PBE+D3 calculations in CP2K, one candidate at a time, are used to find which of 13 crystals that contain oxygen has a density of 6.1 g/cm³ to within 0.2 g/cm³. The table lists the mean atomic mass, known beforehand, for each candidate.

| candidate | mean atomic mass (u) |
|---|---|
| NaCuO (P4/mmm) | 34.2 |
| Ba2In2O5 (Ima2) | 64.9 |
| SrO (zinc blende) | 51.8 |
| Si3GeO8 (P2/m) | 23.7 |
| Lu2AlGaO6 (C2/m) | 54.3 |
| CdO (rock salt) | 64.2 |
| SnPb3O8 (Immm) | 72.4 |
| Li2GaInO4 (P-3m1) | 32.8 |
| ZnCdSn2O6 (R3) | 51.1 |
| Zn4SiSnO8 (F-43m) | 38.3 |
| Al2SiO5 (P-1) | 20.3 |
| GeO2 (P6_222) | 34.9 |
| Sr4P2O (I4/mmm) | 61.2 |

Earlier results for crystals that contain oxygen show that those with a higher mean atomic mass mostly have a higher density. This guides the choice of the next candidate.

Run 1, Sr4P2O: 3.8 g/cm³.

Below target. Next is SnPb3O8, with a higher mean atomic mass of 72.4 u: 8.4 g/cm³.

A linear estimate puts the target at a mean atomic mass of about 66.8 u. Ba2In2O5 comes nearest with 64.9 u and yields 6.1 g/cm³.

Result for Ba2In2O5: 6.1 g/cm³, which meets the target.